Calculations with SevenNet-0 in SevenNet are used to find, among 12 crystals of space group Pmma, one with a mean nearest-neighbour distance of 2.5790 Å within 0.0200 Å. Each calculation treats a single candidate. The table below gives the known mean atomic mass of every candidate.

| candidate | mean atomic mass (u) |
|---|---|
| SiGeO4 | 27 |
| CuAuSn2 | 124 |
| Y2MgAlIr2 | 102 |
| Si3Sn | 51 |
| LaZrNO2 | 55 |
| Ni2PtRu3 | 103 |
| ZnCu | 64 |
| LaScAl4 | 49 |
| NbIr | 143 |
| CuAg | 86 |
| IrW | 188 |
| Si5Ge | 36 |

The selection relies on a trend found earlier for crystals of space group Pmma: a higher mean atomic mass mostly accompanies a larger mean nearest-neighbour distance.

The first candidate is LaZrNO2, whose mean nearest-neighbour distance comes out as 2.1628 Å.

This is too low, so a crystal with a higher mean atomic mass is taken next: CuAuSn2, with a mean atomic mass of 124 u. It gives 2.7087 Å.

The last two results, connected by a straight line, point to a mean atomic mass of about 108 u. The next candidate is therefore Ni2PtRu3, whose mean atomic mass of 103 u is closest. Its result is 2.5715 Å.

The crystal sought has thereby been found, after three runs in total.